At which biaxial strain in the (001) plane does the volume per atom of In4SbAs3 (P-43m) reach 31.526 Å³, within 0.030 Å³? We answer this with calculations using MACE-MPA-0 in MACE. The calculations can be done only at 0, +1, +2 and +3 %.

We start at 0 %. The result is 31.338 Å³. The result so far is too low. We know that stretching a crystal usually gives it more volume. So the next run uses +1 %. It gives 31.543 Å³.

This value is close enough to the target. No further runs are needed. Interpolation gives a finer answer. Exactly 31.526 Å³ would need about +0.92 %.